### Search among crystals of space group Amm2 that contain phosphorus for a target Debye temperature

Which of 9 crystals of space group Amm2 that contain phosphorus has a Debye temperature of 481.26 K, within 9.00 K? Candidates are calculated one after another with MACE-MPA-0 in MACE. From previous calculations, the mean nearest-neighbour distance is available for each candidate. These values are given below.

\begin{tabular}{lr}
\hline
candidate & mean nearest-neighbour distance (Å) \\
\hline
Al4P3N & 2.16 \\
AlGa3Sb2P2 & 2.47 \\
Al2GaBP3N & 1.99 \\
GaIn3As3P & 2.54 \\
Al4AsP3 & 2.39 \\
GaIn3Sb2P2 & 2.60 \\
Al2Ga2Sb3P & 2.53 \\
Sc2ZrRu3P3 & 2.54 \\
BaNa3Sr2P3 & 3.03 \\
\hline
\end{tabular}

The choice is guided by a trend seen in earlier results for crystals of space group Amm2 that contain phosphorus: as the mean nearest-neighbour distance rises, the Debye temperature mostly falls.

The search starts with BaNa3Sr2P3, for which 309.38 K is obtained. Since the value is too low, GaIn3Sb2P2 is calculated next for its smaller mean nearest-neighbour distance of 2.60 Å. The result is 220.95 K. Contrary to the rule of thumb, GaIn3Sb2P2 lies further from the target, which shows that the mean nearest-neighbour distance alone does not decide. The search goes on. Since the value is too low, Al2GaBP3N is calculated next for its smaller mean nearest-neighbour distance of 1.99 Å. The result is 476.32 K. With three runs made in total, this crystal is identified as the one sought.